Among 12 crystals of space group Cmmm that contain fluorine, we look for one with a longitudinal speed of sound of 3.41 km/s, within 0.10 km/s, calculating each candidate separately with PET-MAD-S 1.6 in UPET. The table lists the mean nearest-neighbour distance of each candidate, taken from earlier calculations.

```
candidate  mean nearest-neighbour distance (Å)
Y2PF3                                     2.27
Sr3PbF8                                   2.51
Sc2InF9                                   2.02
Sc2BiF9                                   2.05
Rb2YTe2F                                  2.87
Cd2SnF6                                   2.37
LuSc2F9                                   2.02
YSc2F9                                    2.03
NaAsF4                                    2.07
YAg2Te2F                                  2.73
Li2YTe2F                                  2.61
CuAsF4                                    2.09
```

Earlier results for crystals of space group Cmmm that contain fluorine show that those with a larger mean nearest-neighbour distance mostly have a lower longitudinal speed of sound. This guides the choice of candidates. First in line is Sr3PbF8, with a calculated value of 4.77 km/s. The result lies above the target. The next candidate therefore has a larger mean nearest-neighbour distance: Rb2YTe2F, at 2.87 Å, which gives 3.48 km/s. The result is close enough to 3.41 km/s, so this crystal is the one the search was looking for.